Among 11 crystals that contain silver, we are looking for one whose bulk modulus is 166.18 GPa, to within 6.00 GPa. Each candidate is calculated in turn with PBEsol in the unnamed code. Here are the values of formation energy for the candidates, known from earlier calculations.

| candidate | formation energy (eV/atom) |
|---|---|
| KAg2I3 (Cmcm) | -0.769 |
| InAg6Sn (P-6m2) | -0.056 |
| AgIrWMo (Pmm2) | 0.166 |
| InAgTeSe (P1) | -0.238 |
| CsAg2BrCl2 (P2_1/m) | -0.967 |
| TlCd2AgSe4 (I-42m) | -0.351 |
| Nb2Ag2N3F3 (C2) | -1.220 |
| Al2Ag2TeSe3 (C2) | -0.494 |
| VAgS3 (R3c) | -0.439 |
| NiCu2Ag (I4/mmm) | 0.127 |
| Ag4TeSe5 (I4/m) | -0.054 |

For crystals that contain silver, earlier results point to a simple trend: the formation energy and the bulk modulus tend to rise together, so a higher formation energy mostly means a higher bulk modulus. That trend guides our choice. Starting with AgIrWMo, we find a bulk modulus of 281.25 GPa. That is too high, so next we take a crystal with a lower formation energy: Al2Ag2TeSe3, whose formation energy is -0.494 eV/atom. It gives 57.86 GPa. Drawing a straight line through the last two results, we expect the target near a formation energy of -0.174 eV/atom. The closest remaining candidate is InAgTeSe, at -0.238 eV/atom, which gives 64.97 GPa. Too low. The next candidate should have a higher formation energy, so we pick NiCu2Ag, with 0.127 eV/atom, and get 166.13 GPa. This is the crystal that meets the target, found after four runs.